# ZrHf7Si8 (Pmmm): finding the pressure that gives a target lattice parameter a

At which pressure does the lattice parameter a of ZrHf7Si8 (Pmmm) come to 3.8384 Å, within 0.0040 Å? We answered this with r2SCAN calculations in VASP. Only 0, 4, 8 and 16 GPa are available as settings for the runs.

A first calculation at 0 GPa yields 3.8655 Å. The current result is too high. Because pressure usually shortens the lattice parameters, the search moved to 4 GPa, which gave 3.8401 Å. The result is close enough to 3.8384 Å, so no further runs were needed.